We look for an elastic constant C11 of 254.30 GPa, within 10.00 GPa, among 11 crystals that contain aluminium. The elastic constant C11 is calculated with PBEsol in VASP, one candidate at a time.

We already know the formation energy of each candidate from earlier calculations:

\begin{tabular}{lrr}
\hline
candidate & structure & formation energy (eV/atom) \\
\hline
AlP & rock salt & -0.367 \\
ScAl2InN4 & P3m1 & -1.110 \\
NbMnAlCo & F-43m & -0.366 \\
TiAl3Cu & P3m1 & -0.128 \\
AlSnBrN2 & I-4m2 & -0.250 \\
LaScAl2O6 & Fm-3m & -3.196 \\
SrAlSn & P6\_3/mmc & -0.482 \\
Al4PN3 & P3m1 & -1.045 \\
Al3Sb2P & P3m1 & -0.192 \\
Al2InSb3 & I-4m2 & -0.090 \\
ZnAlInSe4 & I-4 & -0.677 \\
\hline
\end{tabular}

We can lean on earlier results for crystals that contain aluminium. In those, crystals with a higher formation energy mostly had a lower elastic constant C11. The choice follows this trend. First up is Al2InSb3, with an elastic constant C11 of 89.77 GPa. We are below the target. So we look for a lower formation energy. ScAl2InN4, at −1.110 eV/atom, gives 266.63 GPa. From the last two results, a straight line points to a formation energy of roughly −1.039 eV/atom. We take Al4PN3, with −1.045 eV/atom, as the closest. It gives 249.50 GPa. The search is over after three runs: this crystal is the one we were looking for.